Finding a crystal with the right electron affinity among films that contain sulfur

Using HSE06@PBE in GPAW 26.7.0, we calculate the electron affinity of one candidate at a time, looking among 10 films that contain sulfur for one that gives 3.6 eV within 0.1 eV. The geometry of each crystal comes from an earlier relaxation with r2SCAN, a separate method.

The table below lists the band gap of each candidate, taken from earlier calculations.

```
candidate       crystal structure    film  band gap (eV)
ZrHfS4(100)                 I-4m2   5.1 Å            2.4
Sr2SeS(110)                P4/mmm   9.3 Å            3.5
KAuS(100)                    Cmcm   6.3 Å            3.1
Pb4Te3S(100)                 C2/m  21.8 Å            1.2
ZrSeS(110)                   Imma  10.7 Å            1.6
ZnHgS2(11-20)                 R3m   7.9 Å            2.3
ZnPbSeS(10-10)             P6_3mc   3.4 Å            2.2
Ba2MgSO6(110)               Fm-3m   5.5 Å            3.1
ZnCd2Se2S(100)              I-4m2   8.4 Å            2.4
Cd5SeS4(100)                 Imm2   4.2 Å            2.9
```

Earlier results tell us something helpful about films that contain sulfur: those with a larger band gap mostly have a smaller electron affinity. We let this guide the search. Our first calculation is for Sr2SeS(110), with a result of 1.7 eV. The result is below the target. Following the rule of thumb, we move to a smaller band gap and choose ZnPbSeS(10-10) (2.2 eV), which gives 3.6 eV. This crystal matches the target closely enough, and the search is complete.